For HfTiO4 (C2/m), which strain along [010] under uniaxial stress gives a volume per atom of 12.785 Å³, within 0.010 Å³? We answer this with calculations in UPET 0.3.1, using PET-OMAD-S. A run may be requested at -3, -1.5, 0, +1.5 and +3 %, but not at any other setting.

The search starts at 0 %. The result there is 12.631 Å³. So far the result is too low. Given that stretching a crystal usually gives it more volume, the setting on the side indicated is +1.5 %, and it yields 12.707 Å³. Drawing a straight line through the last two results, we expect the target at about +3.0 %. The nearest setting we can use is +3 %. It gives 12.789 Å³. This is within the tolerance of the target, and the search is complete.